# Search over pressure for a given lattice parameter c in YAl7N8 (P4/mmm)

PBEsol calculations in VASP are used to find at which pressure the lattice parameter c of YAl7N8 (P4/mmm) equals 16.3142 Å, within 0.0050 Å. The accessible settings are limited to 0, 1.5, 3 and 4.5 GPa, and no intermediate values can be run.

The search starts at 0 GPa, which gives 16.4011 Å. Because pressure usually shortens the lattice parameters, a value that is too high indicates which side to search next. The choice is 1.5 GPa, giving 16.3692 Å.

The last two runs, joined by a straight line, put the target near 4.1 GPa. 4.5 GPa is the closest available setting and gives 16.3110 Å. The search is complete, since this value is within the tolerance.

In order of execution, the runs discussed so far are summarized below.

| pressure (GPa) | c (Å) |
|---|---|
| 0 | 16.4011 |
| 1.5 | 16.3692 |
| 4.5 | 16.3110 |